At which biaxial strain in the (0001) plane does CuW (R-3m) attain a Fermi velocity of 6.163 ×10⁵ m/s, within 0.030 ×10⁵ m/s? The question was addressed by a series of PBEsol calculations in VASP. Of all conceivable settings, runs are possible only at -2.25, -1.5, -0.75 and 0 %.

Starting at 0 % gave 5.837 ×10⁵ m/s. The first run was made at the extreme end of the available settings, and its result was too low. Only settings on one side therefore remain, and -0.75 % was taken next. It gave 6.006 ×10⁵ m/s.

From a straight line through the last two points, the target is expected at approximately -1.45 %, so the nearest available setting, -1.5 %, was used next, giving 6.174 ×10⁵ m/s. The target of 6.163 ×10⁵ m/s is thereby met within the tolerance, and the search was stopped.

For reference, the runs described above are tabulated below in order of execution.

| strain (%) | mean Fermi velocity (×10⁵ m/s) |
|---|---|
| 0 | 5.837 |
| -0.75 | 6.006 |
| -1.5 | 6.174 |